Calculations with r2SCAN in VASP 6.6.1 are used to determine the pressure at which AlIr (CsCl type) reaches a lattice parameter a of 2.975 Å, allowing a deviation of 0.001 Å. Calculations are available only at 0, 2.5, 5 and 7.5 GPa, so the answer can be given only in terms of these settings.

The first setting tried is 2.5 GPa, which gives 2.984 Å. The value obtained so far is too high, and since pressure usually shortens the lattice parameters, the next run was placed at 5 GPa, which gave 2.975 Å. The result is thus within the tolerance, which concludes the search after two runs.